The target is a mean nearest-neighbour distance of 1.6292 Å for SiGeO4 (P-6m2), with a tolerance of 0.0010 Å. We vary the pressure and compute each setting with PET-OMAD-S in UPET 0.3.1. We restrict the calculations to the settings 0, 2, 4 and 8 GPa, since the setup admits no others.

We begin with a run at 0 GPa. It gives 1.6372 Å. So far the value is too high. We know that pressure usually brings the atoms closer together. The next run therefore uses 2 GPa and returns 1.6293 Å. The value falls within the tolerance. We stop the search.